A search over crystals that contain gallium for a chosen minimum direct gap

Our goal is a crystal with a minimum direct gap of 2.05 eV, within 0.10 eV, among 15 crystals that contain gallium. With LDA in FLEUR MaX-R8.1, we calculate one candidate at a time until we find one. All calculations start from structures that were relaxed with PBEsol in a previous step. To guide the choice, the table below lists the mean atomic mass of each candidate, which is already known.

| candidate | mean atomic mass (u) |
|---|---|
| GaAlN2 (P4/mmm) | 31 |
| AlGa2InO6 (P-3m1) | 38 |
| Li3GaPbTe4 (P-43m) | 90 |
| Ga6PN5 (P31m) | 43 |
| Ga2Cu2SeS3 (C2) | 55 |
| Al2GaN3 (I-4m2) | 28 |
| ScAl2GaN4 (P-42m) | 28 |
| GaAlSb2 (R3m) | 85 |
| Al2GaAs3 (I-4m2) | 58 |
| Ga2O3 (Ia-3) | 37 |
| ScAlGaN3 (P3m1) | 31 |
| YAl2GaN4 (P-42m) | 34 |
| AlGaAg2O4 (C2/m) | 47 |
| Li2AlGaO4 (C2/m) | 22 |
| GaIn3AsP3 (Pmm2) | 73 |

For crystals that contain gallium, earlier results suggest that a higher mean atomic mass mostly goes with a smaller minimum direct gap. This trend helps us decide which candidate to try next.

We begin the search with Li3GaPbTe4, obtaining a minimum direct gap of 0.67 eV.

That falls short of the target, so we move to Al2GaAs3, which has a lower mean atomic mass of 58 u. The calculation gives 1.10 eV.

Because the value is below the target, we look for a lower mean atomic mass and take Ga6PN5 (43 u). Its result is 1.32 eV.

The result lies below the target. Following the rule of thumb, we pick a crystal whose mean atomic mass is lower, namely GaAlN2 (31 u), and obtain 2.12 eV.

The search among the crystals is complete, since this one meets the target of 2.05 eV.